### A target mean nearest-neighbour distance among crystals of space group P3m1 that contain ruthenium

Which of these 13 crystals of space group P3m1 that contain ruthenium has a mean nearest-neighbour distance of 2.47 Å, within 0.02 Å? We find out by calculating one candidate after another with PBEsol in VASP. The table lists the known mean atomic mass of each candidate.

```
candidate       mean atomic mass (u)
NbCo3Ru2                          79
Co5Ru2Si2Ge2                      63
Co6Cu5Ru3                         70
Co4PtRu2Si2Ge2                    76
HfTiRuN3                          62
CuAgRu                            91
ZrTiRuN3                          47
Co3Rh3Ru2                         86
TaCrRu2N4                         61
Al4Ni2Ru2Mo                       58
NbCrRu2N4                         50
CoRh3Ru2                          95
Pd5Ru2Si2Ge2                      85
```

Earlier results for crystals of space group P3m1 that contain ruthenium show that those with a higher mean atomic mass mostly have a larger mean nearest-neighbour distance. That guides the choice here. Starting with ZrTiRuN3, we get a mean nearest-neighbour distance of 2.14 Å. Below target. Next is Co6Cu5Ru3, with a higher mean atomic mass of 70 u. Result: 2.48 Å. This crystal meets the condition, and the search ends here.